Using PET-OMAD-S in UPET, we calculate the Young's modulus of 10 crystals of space group C2/c one by one until a value of 369.44 GPa, within 10.00 GPa, is found.

For each candidate, the formation energy from earlier calculations is given in the table below.

```
candidate   formation energy (eV/atom)
SrCa2                             0.01
ScBiS2                           −1.29
AlInSe2                          −0.65
Hf4CN3                           −1.76
AlInS2                           −0.80
Al5Cu6                           −0.12
ZrHf3N4                          −1.95
TaNbW2                           −0.03
Sc3Ga2InN6                       −1.03
Si5Sn3                            0.10
```

Among crystals of space group C2/c, a higher formation energy has mostly gone together with a lower Young's modulus in earlier results, and the choice of candidates is guided by this. We start with AlInS2, which gives 29.81 GPa. With the result below the target, we continue with ZrHf3N4, whose formation energy is lower at −1.95 eV/atom. It gives 375.17 GPa. This crystal matches the target of 369.44 GPa within the tolerance and is the one that was looked for.